Control of density in WMoSe2S2 (P-6m2) by biaxial strain in the (0001) plane

This study identifies, by calculation, the biaxial strain in the (0001) plane required for the density of WMoSe2S2 (P-6m2) to equal 7.86 g/cm³ within 0.01 g/cm³. All runs use PBEsol+D3(BJ)-ATM as implemented in the unnamed code. No settings other than -1, -0.5, 0, +0.5 and +1 % were included in the calculations.

An initial run at -0.5 % yields 7.92 g/cm³.

The present value is too high. Because stretching a crystal usually lowers its density, the appropriate next setting is +0.5 %, and this yields 7.80 g/cm³.

A straight line through the last two runs reaches the target at approximately 0.00 %. The nearest available setting, 0 %, gives 7.86 g/cm³.

As this matches 7.86 g/cm³ within the tolerance, the procedure is complete after three runs.